The question is which of 11 crystals of four elements reaches a formation energy of -3.716 eV/atom, within 0.100 eV/atom. Candidates are calculated one after another using r2SCAN in VASP. The table gives the mean atomic mass of each candidate, known in advance.

| candidate | structure | mean atomic mass (u) |
|---|---|---|
| CrMoSiC | R3m | 47 |
| Mn2Cd4Se3S3 | P3m1 | 74 |
| La2TiNiO6 | Fm-3m | 48 |
| TaNi6Ir2Si3 | Pm | 83 |
| IrRuSiGe | P2_1 | 99 |
| LaYAl2O6 | Pmma | 38 |
| Zr4SeC2S | P-3m1 | 62 |
| ZrHfNb2N4 | Pmm2 | 64 |
| In4SbAsP2 | I-42m | 90 |
| Ba3SrSn2O8 | Cm | 62 |
| Ga5InSb5As | Cm | 96 |

In crystals of four elements, mean atomic mass is a useful guide, since earlier results mostly pair a higher mean atomic mass with a higher formation energy. TaNi6Ir2Si3 is calculated first and gives -0.457 eV/atom. Since the value is too high, CrMoSiC is tried next for its lower mean atomic mass of 47 u. It gives -0.008 eV/atom. Contrary to the rule of thumb, CrMoSiC moved away from the target, so the mean atomic mass is not all that matters. The search continues. Since the value is too high, LaYAl2O6 is tried next for its lower mean atomic mass of 38 u. It gives -3.664 eV/atom. This is the crystal sought, and the search ends.